We want to find the biaxial strain in the (0001) plane at which MoSeS (R3m) has an in-plane stress of 3.51 GPa, give or take 0.40 GPa. To find it, we run PBE+D3(BJ) calculations in GPAW 26.7.0. The available settings are limited to -2, -1, +1 and +2 %.

At −2 %, the first calculation yields −5.32 GPa.

Our current value is too low, and more stretching needs more tensile stress. The search therefore moves to +1 %, which gives 2.40 GPa.

The last step went the right way but not far enough, so we go on to +2 %. It gives 4.64 GPa.

Between the neighbouring settings +1 % and +2 %, the results bracket the target of 3.51 GPa, but neither lies within the tolerance. So no available setting works here. The nearest is +1 %, giving 2.40 GPa, and a straight line between the two results suggests the target would be met at about +1.5 %.